The question is which biaxial strain in the (100) plane gives Zr4Hf3N7 (C2/m) a volume per atom of 11.58 Å³, within 0.02 Å³. It is answered by calculations with LDA, carried out in SIESTA. Calculations are available only at the following settings: 0, +1, +2 and +3 %.

A first calculation at 0 % gives 11.43 Å³. As the result to date is too low, and because stretching a crystal usually gives it more volume, the search moves to +2 %. This gives 11.70 Å³. Drawing a straight line through the last two results gives about +1.1 % for the target. The run is made at +1 %, the nearest available setting, and yields 11.57 Å³. This value is acceptable, being within the tolerance, and the search concludes with three runs in all.